Question: which pressure gives Pt2Si (I4/mmm) a c-axis product of resistivity and mean free path of 6.083 ×10⁻¹⁶ Ω m², to within 0.008 ×10⁻¹⁶ Ω m²? Runs with the unnamed code at the PBEsol level settle it. Runs are available only at 0, 1.5, 3 and 6 GPa.

First result: 6.254 ×10⁻¹⁶ Ω m², at 0 GPa. Since the first run was already at an end of the range and came out too high, all remaining settings lie on one side. 3 GPa is next and gives 6.184 ×10⁻¹⁶ Ω m². A straight line through the last two runs reaches the target near 7.3 GPa. The nearest available setting, 6 GPa, gives 6.086 ×10⁻¹⁶ Ω m². This lies close enough to the target of 6.083 ×10⁻¹⁶ Ω m², and the search is complete after three runs.